# Search among crystals that contain aluminium for a target band gap

We require a crystal, from 12 crystals that contain aluminium, whose band gap is 1.4 eV (tolerance 0.2 eV). Each candidate is calculated in turn with VASP at the r2SCAN0 level. Structural relaxation was carried out separately, with r2SCAN, prior to these calculations. Each candidate's mean atomic mass is known in advance, as shown here.

| candidate | mean atomic mass (u) |
|---|---|
| Al4P3N (Amm2) | 26.9 |
| Al3InO6 (R-3) | 29.2 |
| Sc2AlN3 (C2/m) | 26.5 |
| Al2InSb3 (Cm) | 89.0 |
| AlGaInAs3 (P3m1) | 72.7 |
| ScAl3O6 (R-3) | 22.2 |
| Al4SbP3 (Amm2) | 40.3 |
| AlN (rock salt) | 20.5 |
| ScAlN2 (Cm) | 25.0 |
| AlS (Pnnm) | 29.5 |
| Al2GaIn5Te8 (C2) | 107.4 |
| LaAlO3 (R-3c) | 42.8 |

The selection draws on earlier results for crystals that contain aluminium, in which a higher mean atomic mass has mostly been accompanied by a smaller band gap. AlGaInAs3 was calculated first and gives 1.9 eV. Being too high, this points towards a higher mean atomic mass. The candidate Al2InSb3, with a mean atomic mass of 89.0 u, gives 2.4 eV. Al2InSb3 departs from the rule of thumb, its result lying further from the target, so the mean atomic mass alone is an imperfect guide. Since the value is too high, the search moves to a higher mean atomic mass and takes Al2GaIn5Te8 (107.4 u), which yields 1.5 eV. The result lies within tolerance of the target of 1.4 eV, so the search closes with this crystal.